The aim here is to identify, among 11 crystals of space group Pm that contain germanium, a crystal whose density equals 8.325 g/cm³ within 0.300 g/cm³. Candidates are calculated one after another with MACE-MPA-0 in MACE.

The table below gives the mean atomic mass of every candidate, which is known in advance.

```
candidate    mean atomic mass (u)
Si2Ge3PbN8                  42.38
Ni3RuSiGe3                  65.39
SiGe5Sb8                    97.52
Co3NiSi3Ge                  49.05
Si3Ge3N8                    29.59
Ni3IrSi3Ge                  65.65
Ni3PdSi3Ge                  54.92
Ge6SnC                      70.81
Si5GeSn2                    56.31
PdPt3SiGe3                 117.20
Pt3RuSi2Ge2                110.97
```

Earlier results for crystals of space group Pm that contain germanium show that those with a higher mean atomic mass mostly have a higher density, and this guides the choice of candidates.

The search begins with Si2Ge3PbN8, whose density is calculated to be 5.503 g/cm³.

To raise the result, the search moves to a higher mean atomic mass, selecting Ni3IrSi3Ge (65.65 u). The value obtained is 8.293 g/cm³.

The result matches the target of 8.325 g/cm³, so this crystal is the one sought.